## LaSn3 (Cu3Au type): finding the strain along [001] under uniaxial stress that gives a chosen volume per atom

We seek the strain along [001] under uniaxial stress at which the volume per atom of LaSn3 (Cu3Au type) comes to 26.25 Å³, within 0.01 Å³. Each run is a calculation with LDA in CP2K 2026.2. Calculations can be run only at the settings 0, +0.75, +1.5 and +2.25 %.

We begin at 0 %. The result is 26.12 Å³.

The current value is too low. Since stretching a crystal usually gives it more volume, the setting should move accordingly. The next run uses +0.75 %. Its value is 26.18 Å³.

A straight line through the last two runs reaches the target at about +1.63 %. The nearest available setting is +1.5 %, and it gives 26.24 Å³.

With this result the target is met within the tolerance. In total the search took three runs.